Biaxial strain in the (010) plane as a control on the volume per atom of TaNbIn2O8 (P2)

The task is to find the biaxial strain in the (010) plane at which the volume per atom of TaNbIn2O8 (P2) reaches 11.938 Å³, within 0.020 Å³, using PBEsol calculations in Quantum ESPRESSO. Only the settings -1.5, -0.75, 0, +0.75 and +1.5 % were available for the runs.

A first run is made at 0 % and gives 12.018 Å³. With the value too high, the choice of the next setting follows from the fact that stretching a crystal usually gives it more volume. It is −0.75 %, with a result of 11.935 Å³. This is within the tolerance, and the search ends after two runs. For exactly 11.938 Å³, interpolation between the runs gives about −0.723 %.